For VB2 (P6/mmm), we seek the biaxial strain in the (0001) plane at which the mean nearest-neighbour distance equals 1.9107 Å within 0.0020 Å, using MACE-MPA-0 calculations in MACE 0.3.16. For reference, the available settings are -3, -2, -1 and 0 %, and no others.

A first run is made at -1 %. The result is 1.8989 Å. So far the result is too low, and stretching a crystal usually moves its atoms apart. The search therefore continues with 0 %, and the value becomes 1.9121 Å. The value is now close enough to 1.9107 Å, and the search ends after two runs.